## A target elastic constant C11: choosing among crystals that contain indium

The task: among 10 crystals that contain indium, find one with an elastic constant C11 of 87.7 GPa, within 3.0 GPa. Each candidate takes a PET-OMAD-S calculation in UPET, run one after another.

The table below lists the formation energy of every candidate, taken from earlier calculations.

| candidate | formation energy (eV/atom) |
|---|---|
| SrMg2InGe (I4mm) | −0.401 |
| In3SbAs2 (I-4m2) | −0.143 |
| ScInPd2 (Heusler) | −0.857 |
| ScInAsN (P3m1) | −0.622 |
| InCdPS (R3m) | −0.409 |
| In4SbAs2P (R3m) | −0.142 |
| In2AuSn2 (I4/mmm) | −0.052 |
| In5As3P2 (R3m) | −0.194 |
| InAs (Pa-3) | −0.112 |
| Ga3In2N5 (R3m) | −0.299 |

In earlier results for crystals that contain indium, the elastic constant C11 mostly falls as the formation energy rises, so a higher formation energy points to a lower elastic constant C11. This guides our choice.

1. We start with In2AuSn2. Its elastic constant C11 comes out as 70.7 GPa.
2. Since the value is too low, the next candidate has a lower formation energy: In4SbAs2P with −0.142 eV/atom, giving 86.9 GPa.

This is the crystal we were looking for.